For TiC (rock salt) we are looking for the biaxial strain in the plane normal to [111] that gives a shortest interatomic distance of 2.16 Å, with a tolerance of 0.01 Å. The calculations use r2SCAN in the unnamed code. The settings we can run are -2.13, 0, +1.16 and +4.44 %, and those are the only ones available to us.

First we try +4.44 %. The result is 2.21 Å. The result is too high. It helps to recall that stretching a crystal usually moves its atoms apart. Following that, we try +1.16 %, which gives 2.18 Å. If we draw a straight line through the last two points, it hits the target near -1.0 %. So we run at 0 %, the closest available setting, and get 2.16 Å. That meets the target: at 0 % the value is 2.16 Å, close enough to 2.16 Å. It took three runs in total.